Search among crystals of space group P1 for a target formation energy

We searched 12 crystals of space group P1 for one with a formation energy of -0.50 eV/atom (within 0.10 eV/atom). Candidates were calculated one after another with PBEsol in VASP 6.6.1.

Values of mean nearest-neighbour distance for all candidates were available from earlier calculations:

```
candidate     mean nearest-neighbour distance (Å)
Fe4Sb3AsS4                                 2.2746
ReWMo2As4P4                                2.3556
Na2H6SeSO10                                1.3564
Mg3Zn2CdO6                                 1.9850
Zr3WO8                                     2.0531
ZrNb2Si3O12                                1.6925
AlInPO5                                    1.6862
GaInP2N4O2                                 1.6768
Zn3Al6In                                   2.7555
ScAlGa2O6                                  1.8570
Hg2GeSnBi3P                                2.5884
Ge2SnPbSe2S2                               2.6245
```

Earlier results for crystals of space group P1 showed that those with a larger mean nearest-neighbour distance mostly have a higher formation energy. This guided the choice of candidates. We started with ZrNb2Si3O12, which gave -2.76 eV/atom. The value was below the target. We moved to a larger mean nearest-neighbour distance and took Ge2SnPbSe2S2 (2.6245 Å), which gave -0.35 eV/atom. A linear estimate gave about 2.5665 Å for the mean nearest-neighbour distance. The closest candidate left was Hg2GeSnBi3P, with 2.5884 Å, and it came out at 0.13 eV/atom. Hg2GeSnBi3P did not follow the rule of thumb: its result lay further from the target. The mean nearest-neighbour distance was not all that mattered, so we kept going. Since the result was too high, we chose ReWMo2As4P4, with a smaller mean nearest-neighbour distance (2.3556 Å). Its result was -0.32 eV/atom. Joining the last two results by a straight line gave a mean nearest-neighbour distance of about 2.2625 Å. We took Fe4Sb3AsS4, the nearest remaining candidate at 2.2746 Å, and got -0.51 eV/atom. The result was within the tolerance, and the search ended with this crystal.